### Matching a target surface energy within a set of films with (111) faces

Among 9 films with (111) faces, one with a surface energy within 0.06 J/m² of 1.28 J/m² is sought. Calculations are performed with PET-OMat-S in UPET for a single candidate at a time. The mean nearest-neighbour distance of each candidate is known from earlier calculations and is listed below.

```
candidate   crystal structure    film  mean nearest-neighbour distance (Å)
Ni(111)                   fcc  14.0 Å                                 2.47
Ga2Au(111)       antifluorite   7.2 Å                                 2.65
GaFe3(111)         Cu3Au type   8.4 Å                                 2.53
TiZn3(111)         Cu3Au type   4.5 Å                                 2.61
Fe3Pt(111)         Cu3Au type   4.2 Å                                 2.54
InNi3(111)         Cu3Au type   6.5 Å                                 2.55
CoSi2(111)           fluorite  12.2 Å                                 2.31
Mg2Sn(111)       antifluorite  15.6 Å                                 2.91
Ni3Pt(111)         Cu3Au type   8.3 Å                                 2.54
```

For films with (111) faces, earlier results indicate that the surface energy is mostly lower where the mean nearest-neighbour distance is larger. This trend is used to choose the next candidate. For Fe3Pt(111), the first candidate, the surface energy comes out as 1.93 J/m². Since the result is too high, the search moves to a larger mean nearest-neighbour distance. The candidate TiZn3(111), whose mean nearest-neighbour distance is 2.61 Å, gives 1.16 J/m². The value is below the target. A smaller mean nearest-neighbour distance is therefore sought, and InNi3(111) (2.55 Å) is calculated next, giving 1.31 J/m². It is thus the crystal that was sought, and the search ends here.